We now seek, among 15 crystals that contain palladium, a crystal with a mean nearest-neighbour distance of 2.983 Å, allowing 0.020 Å. The mean nearest-neighbour distance is obtained with r2SCAN+SOC in the unnamed plane-wave code for one candidate after another. What we know in advance is the mean atomic mass of each candidate, shown in the table below.

```
candidate	structure	mean atomic mass (u)
TiPd3	Cu3Au type	92
AlPd3	I4/mcm	87
BaPdAs	P-6m2	106
LaPdBiSb	P4/nmm	144
Ag3Pd	I4/mmm	108
LaPd3	Cu3Au type	115
Cu3Pd	I4/mmm	74
AgAuPdSn2	P3m1	130
Pd3Pt	I4/mmm	129
PdSe2	Pnnm	88
AuPd2Sn	P4/mmm	132
Ag3Pd	Cu3Au type	108
Au3Pd	I4/mmm	174
La2CuPd	P4/mmm	112
NiPdO2	R-3m	49
```

The choice is guided by what earlier results show for crystals that contain palladium: a higher mean atomic mass usually comes with a larger mean nearest-neighbour distance.

The first candidate is AgAuPdSn2, whose mean nearest-neighbour distance comes out as 2.744 Å.

To bring the value up, we move to a higher mean atomic mass and take LaPdBiSb, at 144 u. The calculation gives 3.002 Å.

This crystal satisfies the search, which ends here after two runs.